The aim of this search is to find the pressure at which the Grüneisen parameter of HfAlPd2 (Heusler) reaches 2.253, within 0.030. Each setting is checked by a calculation with PET-OMAD-S in UPET 0.3.1. No runs can be made between the listed settings, which are 0, 4, 8 and 16 GPa.

The search begins at 0 GPa, where the calculation gives 2.557. With the starting setting at the edge of what is available and its result above the target, the search can only proceed in one direction. It moves to 4 GPa, where the calculation returns 2.406. Following a straight line through the previous two runs, the target should lie near 8.1 GPa. The nearest setting that can be used is 8 GPa, and it yields 2.302. The direction of the last step was right but its size was too small, so 16 GPa is tried next and gives 2.170. Because the results for the neighbouring settings 8 GPa and 16 GPa bracket the target of 2.253 without either lying within the tolerance, no setting is selected. The nearer one is 8 GPa, which gives 2.302. A straight line through both results meets the target at approximately 11.0 GPa.

Taken together, the runs described in this section are summarised below in the order in which they were made.

\begin{tabular}{lr}
\hline
pressure (GPa) & Grüneisen parameter at 300 K \\
\hline
0 & 2.557 \\
4 & 2.406 \\
8 & 2.302 \\
16 & 2.170 \\
\hline
\end{tabular}